The search covers 9 crystals of space group C2, with the goal of a formation energy of -0.9272 eV/atom within 0.0900 eV/atom. One candidate at a time is calculated with PBE, run in VASP 6.6.1.

The mean nearest-neighbour distance of each candidate is already known from earlier calculations and is listed in the table below.

| candidate | mean nearest-neighbour distance (Å) |
|---|---|
| Hf2Nb4B2C3 | 2.21 |
| HfTi2O6 | 1.83 |
| Al2In3Sb5 | 2.75 |
| CdSi2SnO7 | 1.73 |
| Nb4AsP3 | 2.55 |
| Ti3Pb3S2O2 | 2.30 |
| HfSi2O6 | 1.67 |
| YScN2 | 2.30 |
| Ta3NbAs3P | 2.59 |

Earlier results for crystals of space group C2 show that those with a larger mean nearest-neighbour distance mostly have a higher formation energy. This trend guides the choice of the next candidate.

We begin with HfSi2O6, for which the calculation gives -2.9853 eV/atom. The result lies below the target, so the next choice is Nb4AsP3, with a larger mean nearest-neighbour distance of 2.55 Å. This gives -0.9387 eV/atom. This crystal is therefore the one that was looked for, and the search ends here.